The aim was to find the strain along [11-20] under uniaxial stress that brings the volume per atom of MgZnO2 (R-3m) to 9.35 Å³, within 0.01 Å³. The calculations used rigid-ion Morse in LAMMPS 22 Jul 2025. The calculations are limited to -1.5, 0, +1.5 and +3 %.

The initial run at +3 % resulted in 9.43 Å³. So far the result is too high. It is known that stretching a crystal usually gives it more volume. The search therefore moves to 0 %. There the value is 9.29 Å³. A straight line through the last two runs reaches the target at about +1.3 %. The nearest available setting is +1.5 %, which gave 9.36 Å³. This lies within the tolerance of the target value. No further runs are needed.